Which of these 9 crystals that contain phosphorus has a band gap of 2.004 eV, to within 0.080 eV? To find out, we calculate the band gap for one candidate at a time, using LAK in VASP 6.6.1. Before these calculations, the crystal structures had been relaxed with PBEsol. The table below lists the mean atomic mass of each candidate, which is already known:

```
candidate	mean atomic mass (u)
Fe4P (Pm-3m)	50.87
Si2GeP4 (P2_1/m)	36.10
GaSbP2 (Pmmn)	63.36
LiZnP (half-Heusler)	34.43
BaPd2P2 (P4/mmm)	82.42
Ga4PN3 (P-43m)	43.99
AgPS3 (C2/m)	47.00
SrTaP2Br (Ima2)	82.08
LiMnPO4 (P-42_1m)	22.41
```

Let us use what is already known about crystals that contain phosphorus. For these crystals, earlier results show that a higher mean atomic mass mostly comes with a smaller band gap, and this helps us decide which candidate to try.

To begin, we calculate Fe4P and obtain a band gap of 0.000 eV. Since the value is too low, a crystal with a lower mean atomic mass is chosen next. This is LiMnPO4, with 22.41 u, and it gives 3.191 eV. From a straight line through the two most recent results, we aim for a mean atomic mass of about 33.00 u. The nearest candidate left is LiZnP, at 34.43 u, and the calculation gives 2.021 eV. Because this result is within the tolerance, this crystal is the one we were looking for.